# Screening crystals that contain gallium by formation energy

Goal: a formation energy of -2.43 eV/atom, within 0.09 eV/atom, among 12 crystals that contain gallium. Method: SevenNet-0 in SevenNet, applied to one candidate after another. For each candidate, the mean atomic mass is already known:

| candidate | structure | mean atomic mass (u) |
|---|---|---|
| ScGaO3 | R3m | 32.54 |
| GaCuSeS | Cc | 61.08 |
| AlGa4P4N | Cm | 44.38 |
| AlGa9In2N12 | Cm | 43.84 |
| Al2GaBBi4 | P3m1 | 121.30 |
| Al2Ga3InAs4N2 | Cm | 58.80 |
| EuAl2Ga2 | I4/mmm | 69.07 |
| AlGa4N5 | Imm2 | 37.59 |
| ScGa3O6 | R3 | 35.01 |
| GaInSn2O6 | R3 | 51.80 |
| Ti3Al2Ga | C2/m | 44.55 |
| LuAl2GaO6 | R3 | 39.47 |

We know something from earlier results. In crystals that contain gallium, the formation energy is mostly higher when the mean atomic mass is higher. The search uses this.

Starting with Ti3Al2Ga, we obtain -0.49 eV/atom. We are above the target. We pick a crystal with a lower mean atomic mass. That is ScGaO3, with 32.54 u, and it gives -2.49 eV/atom. That crystal meets the target of -2.43 eV/atom. The search ends after two runs.